We searched 11 crystals that contain boron for an elastic constant C13 of 21.2 GPa (within 4.0 GPa). The elastic constant C13 of each candidate was computed in turn with PBE in VASP 6.6.1.

For reference, the table below lists the formation energy of each candidate, taken from earlier calculations.

| candidate | formation energy (eV/atom) |
|---|---|
| InBSbP (R3m) | 0.12 |
| BSb (wurtzite) | 0.38 |
| InBPN (R3m) | -0.15 |
| B3PN2 (I-4m2) | -0.50 |
| LaScB2O6 (R-3) | -3.07 |
| B4SbAsP2 (R3m) | -0.01 |
| MgTiB2O6 (R-3) | -2.69 |
| AlBAs2 (P3m1) | 0.00 |
| AlBPN (P3m1) | -0.76 |
| Al2GaB2N5 (R3m) | -0.79 |
| InBN2 (P-4m2) | 0.07 |

In earlier results for crystals that contain boron, candidates with a higher formation energy mostly had a lower elastic constant C13, so we let the formation energy steer the search. Calculating LaScB2O6 first, we find an elastic constant C13 of 95.1 GPa. This is too high, so we turn to a crystal with a higher formation energy: Al2GaB2N5, whose formation energy is -0.79 eV/atom. It gives 91.7 GPa. The value lies above the target, so we move to BSb, whose higher formation energy of 0.38 eV/atom should help. It gives 23.4 GPa. This meets the target of 21.2 GPa within the tolerance, so the search ends with this crystal.